### In search of the right biaxial strain in the (0001) plane: the volume per atom of InSe (R3m)

At which biaxial strain in the (0001) plane does the volume per atom of InSe (R3m) reach 28.369 Å³, within 0.080 Å³? Calculations with PET-OMat-S+D3(BJ) in UPET 0.3.1 are used to answer this question. Calculations are available only at the following settings: -3, -2, -1 and 0 %.

At 0 %, the starting point, the calculation returns 29.289 Å³. It is well established that stretching a crystal usually gives it more volume. As the current result was too high, the setting -2 % was the sensible next choice, and it returned 28.599 Å³. Drawing a straight line through the last two points places the target near -2.7 %. The run is made at -3 %, the nearest possible setting, and returns 28.203 Å³. The target of 28.369 Å³ lies between the results for -3 % and -2 %, two settings that sit next to each other, and both fall outside the tolerance. The better of them is -3 %, with 28.203 Å³. Were a setting between them available, linear interpolation indicates it would lie near -2.6 %.